The question is which pressure brings the lattice parameter c of Sc2Al2InN5 (Immm) to 15.3048 Å, within 0.0070 Å. Calculations with PBEsol in VASP 6.6.1 answer it. The available settings are 0, 1.5, 3, 4.5 and 6 GPa. No others can be run.

Run one is at 0 GPa. It gives 15.3435 Å.

The value so far is too high. It is known that pressure usually shortens the lattice parameters. This points to 1.5 GPa. The run there gave 15.3092 Å.

This meets the target of 15.3048 Å within the tolerance. The search stops after two runs.